At which strain along [1-100] under uniaxial stress does the uniaxial stress of NbN (NiAs type) reach 7.6 GPa, within 0.8 GPa? This is answered by calculations with PBEsol in the unnamed plane-wave code. The possible settings for a run are limited to -1.5, -0.75, +0.75 and +1.5 %, so the answer has to be found among these values.

We begin at -0.75 %, which yields -4.0 GPa. Because more stretching needs more tensile stress, a result that is too low tells us which side to search next. The protocol takes +0.75 % and obtains 3.8 GPa. A straight line through the last two runs reaches the target at about +1.48 %. The nearest available setting is +1.5 %, which gives 7.6 GPa. This meets the target of 7.6 GPa: at +1.5 % the value is 7.6 GPa. The search took three runs.